The task is to find which of 13 crystals of three elements reaches a band gap of 1.5 eV ±0.2 eV. Candidates are run one by one with MS2 in GPAW. Relaxation was done separately, with PBEsol. Candidates and their known mean atomic mass:

| candidate | mean atomic mass (u) |
|---|---|
| SiGeO4 (C2) | 27.5 |
| Ce2YO3 (P-3m1) | 69.5 |
| RbBSe3 (P2_1/c) | 66.6 |
| Ta3Si2Ge4 (C2) | 98.8 |
| TaNb2P3 (Cm) | 76.6 |
| In3SbP2 (I-4m2) | 88.0 |
| NbInO4 (P-4m2) | 45.3 |
| AuSbTe2 (P3m1) | 143.5 |
| SrSnO3 (R-3) | 50.9 |
| VGeH (P-6m2) | 41.5 |
| LiAlO2 (R-3m) | 16.5 |
| ZnCd2Se3 (I-4m2) | 87.9 |
| GaAlAs2 (Pmc2_1) | 61.6 |

Among crystals of three elements, those with a higher mean atomic mass have mostly had a smaller band gap in earlier results. That guides which candidate to try.

The first candidate is NbInO4, with a band gap of 2.3 eV. Since the value is too high, the next candidate is GaAlAs2, whose mean atomic mass is higher (61.6 u). Result: 1.5 eV. That is the one, so no further candidates need to be checked.